The question is which of 10 crystals that contain sulfur has a band gap of 3.6 eV, within 0.2 eV. The band gap is calculated with GLLB-SC in GPAW, one candidate at a time. The crystal structures had been relaxed beforehand with PBEsol. Already known for each candidate is the mean atomic mass, listed as follows.

\begin{tabular}{lr}
\hline
candidate & mean atomic mass (u) \\
\hline
SrC2S2N2 (C2/c) & 29.11 \\
Mg2Zn2Te2SeS (Pm) & 68.20 \\
BaPb2S3 (P-3m1) & 107.98 \\
Mg2SeS (Cm) & 39.91 \\
AlInS3 (R3c) & 47.60 \\
Cd6Te3SeS2 (Cm) & 100.03 \\
BeCd2HgS4 (Pmm2) & 70.33 \\
Tl3AsS3 (R3m) & 112.03 \\
CdHgS2 (R3m) & 94.28 \\
Mg5Cd3S8 (P-4) & 44.70 \\
\hline
\end{tabular}

Among crystals that contain sulfur, a higher mean atomic mass has mostly come with a smaller band gap in earlier results, which guides the selection. The calculation for Mg2Zn2Te2SeS, taken first, yields 2.3 eV. This result is too low, so a crystal with a lower mean atomic mass is taken next: Mg5Cd3S8, with a mean atomic mass of 44.70 u. It gives 4.5 eV. Drawn through the last two results, a straight line meets the target at a mean atomic mass of about 54.31 u. Nearest among those left is AlInS3, at 47.60 u. It yields 3.3 eV. The search ends here. Its guiding rule and the values found so far require a mean atomic mass between 44.70 u and 47.60 u, a range that none of the untried candidates occupies. The closest value, 3.3 eV, was found for AlInS3.